## Dependence of the uniaxial stress of BaTiO3 (P4mm) on strain along [110] under uniaxial stress

This section determines the strain along [110] under uniaxial stress at which the uniaxial stress of BaTiO3 (P4mm) reaches 6.24 GPa, within 0.60 GPa, using PBEsol calculations in Quantum ESPRESSO 7.5. Calculations are available only at the settings -2.4, -1.2, +1.2 and +2.4 %.

The opening run is made at -1.2 % and gives -3.29 GPa. It is known that more stretching needs more tensile stress. As the result so far is too low, the search moves to +2.4 %, where the value is 6.25 GPa. This satisfies the tolerance, which concludes the search.